Using PBE in SIESTA, we calculate the electron affinity of 9 films that contain oxygen one after the other until one of them comes within 0.10 eV of 3.46 eV. For each candidate, the band gap from earlier calculations is listed here.

| candidate | crystal structure | film | band gap (eV) |
|---|---|---|---|
| Al2O3(0001) | R-3c | 8.7 Å | 4.9 |
| SrHfO3(100) | I4/mcm | 8.7 Å | 3.7 |
| SrTiO3(100) | I4/mcm | 11.1 Å | 2.5 |
| ZrTiO4(010) | P2/c | 11.0 Å | 2.7 |
| Sr2HfO4(010) | Pbam | 15.5 Å | 3.2 |
| NbSi2BiO8(100) | I-4m2 | 3.4 Å | 1.2 |
| CaWO4(001) | I4_1/a | 11.5 Å | 3.9 |
| Ta2O5(110) | Cmmm | 7.4 Å | 2.7 |
| GeO2(001) | C2/m | 19.2 Å | 1.2 |

In films that contain oxygen, as earlier results show, the electron affinity mostly decreases as the band gap becomes larger. This served as our guide in the search.

We start with SrHfO3(100), which gives 1.87 eV. Too low, so we move to a smaller band gap. The candidate SrTiO3(100) has 2.5 eV and gives 3.50 eV. This crystal is the one the search was after. Finding it took two runs in total.